r2SCAN calculations in VASP locate the biaxial strain in its plane that gives ZrHfS4 (single layer) an electron affinity of 5.050 eV, within 0.010 eV. The setup permits calculations at 0, +1.5, +3 and +6 % and at no other settings.

The search begins at 0 %, which gives 5.184 eV.

The search opens at the extreme end of the range, and the result there is too high. That leaves settings on one side only. We run +3 % next and obtain 5.055 eV. This lies within the tolerance around the target of 5.050 eV, so the search stops after two runs.